The aim was to find the biaxial strain in the (001) plane at which the product of resistivity and mean free path of IrW (Pmma) reached 7.51 ×10⁻¹⁶ Ω m², within 0.02 ×10⁻¹⁶ Ω m². This was determined by calculations with PBEsol in VASP 6.6.1. No settings other than -0.75, 0, +0.75 and +1.5 % could be used for the runs.

Starting at -0.75 %, the calculation gave a value of 7.31 ×10⁻¹⁶ Ω m². Because the opening run sat at an extreme of the range and its result fell short of the target, the search continued from the one side left open. Setting +0.75 % was tried next and yielded 7.51 ×10⁻¹⁶ Ω m². As this was within the tolerance, the search stopped at that point.